Which of 14 crystals of space group Imma that contain tellurium comes to a formation energy of -0.46 eV/atom, within 0.04 eV/atom? Calculations with r2SCAN in VASP, made one candidate at a time, answer this. For each candidate, the volume per atom was already available from earlier calculations. These values are as follows.

\begin{tabular}{lr}
\hline
candidate & volume per atom (Å³) \\
\hline
HfSnTe2S2 & 28.094 \\
Cd3SnTe4 & 28.994 \\
Mg3ZnTeSe3 & 21.656 \\
MgHgTe2 & 28.073 \\
LiTaTeO6 & 14.837 \\
WSnTe4 & 32.620 \\
NbBiTe4 & 34.657 \\
In2PTe & 27.916 \\
In2TeN & 28.646 \\
NbInTe4 & 32.261 \\
NbSbTe4 & 33.055 \\
LiBiTeO6 & 15.407 \\
GeSnTe2 & 29.500 \\
CdPb3Te4 & 33.315 \\
\hline
\end{tabular}

For crystals of space group Imma that contain tellurium, earlier results indicate that the formation energy is mostly higher where the volume per atom is larger. I chose the candidates accordingly.

I began with LiTaTeO6, which gave -2.05 eV/atom. The value was too low. NbInTe4 has a larger volume per atom (32.261 Å³) and gave -0.34 eV/atom. I estimated the required volume per atom at about 31.038 Å³ with a straight line through the last two points. GeSnTe2, at 29.500 Å³, was the closest match left and gave -0.11 eV/atom. Contrary to the rule, GeSnTe2 took the value further from the target, which shows that the volume per atom alone does not decide. As the result was above the target, the next candidate needed a smaller volume per atom. MgHgTe2, with 28.073 Å³, gave -0.47 eV/atom. With this result inside the tolerance, this crystal is the one sought, found after four runs.